# Selecting from crystals that contain germanium a crystal of given effective hole mass

Which of 15 crystals that contain germanium attains an effective hole mass of 1.59 mₑ, within a tolerance of 0.06 mₑ? Candidates are calculated in turn, at the r2SCAN level in VASP 6.6.1. The minimum direct gap of every candidate is already known from previous calculations. The values are as follows.

| candidate | structure | minimum direct gap (eV) |
|---|---|---|
| Mg3ZnSi2Ge2N8 | P1 | 3.89 |
| ZnGeN2 | Pna2_1 | 2.30 |
| BeGeAs2 | I-42d | 1.38 |
| Si9Ge5 | C2 | 1.13 |
| Ge2N2O | Cmc2_1 | 3.46 |
| WSi2GeO8 | P3m1 | 2.71 |
| Ge4Sn3Te6Se | Cm | 0.45 |
| Y2Ge2O7 | Fd-3m | 4.22 |
| Zr2NiPtGe2 | P-4m2 | 0.84 |
| Si7Ge3 | R3m | 1.46 |
| Si5GeN8 | Cc | 4.91 |
| Hf3Ge3N8 | C2 | 2.22 |
| Y3GeN3O2 | Fmm2 | 2.91 |
| Si13Ge | R3 | 1.68 |
| Si13Ge | Cm | 0.97 |

For crystals that contain germanium, previous results indicate that the effective hole mass tends to be larger when the minimum direct gap is larger. This tendency informs which candidate is tried.

The first candidate is ZnGeN2, whose effective hole mass comes out at 0.56 mₑ. This is too low, so a crystal with a larger minimum direct gap is taken next: Y2Ge2O7, whose minimum direct gap is 4.22 eV. It gives 1.59 mₑ. This is the crystal that was sought, and the search ends after two runs.